Tuning the band gap of ZnHgSeS (Pmm2) through the biaxial strain in the (001) plane

Using SCAN in VASP, we search for the biaxial strain in the (001) plane at which the band gap of ZnHgSeS (Pmm2) equals 0.372 eV to within 0.005 eV. The only settings at which we can run the calculation are -3, -1.5, 0, +1.5 and +3 %.

Our first run is made at 0 % and returns 0.409 eV. The value is above the target, but from one run alone we cannot tell in which direction to go. A second run at +3 % gives 0.438 eV.

The straight line through the two most recent runs crosses the target at about -3.8 %. Taking the closest available setting, -3 %, we find 0.344 eV. By a linear estimate from the last two runs, the target should lie at about -1.2 %. The run at -1.5 %, the nearest setting available, gives 0.374 eV. Since this is within the tolerance of the target, the search ends at this point.